This search looks among 11 crystals of space group P3m1 for one whose band gap is 3.5 eV within 0.1 eV, calculating candidates one by one with rSCAN in GPAW. The calculations start from structures that had already been relaxed with PBE. Each candidate's mean atomic mass, already known, appears in the table below.

```
candidate   mean atomic mass (u)
Al2GaN3                     27.6
Ga2SbAs                     84.0
HfGe3Sn4                   108.9
SiGe                        50.4
Ge7Pb                       89.5
AlInBiP                     95.4
Sc3AlGa2N6                  32.1
MgCdSe2                     73.7
Hf5NbC3N3                   88.6
CoNiCu2                     61.2
LaScO3                      46.4
```

Among crystals of space group P3m1, a higher mean atomic mass has mostly gone with a smaller band gap in earlier results, which helped direct the search.

The first calculation, for Hf5NbC3N3, yields 0.0 eV. To raise the result, we choose a crystal with a lower mean atomic mass, Al2GaN3 at 27.6 u, which gives 3.4 eV. The search thus ends with this crystal as the one that was sought.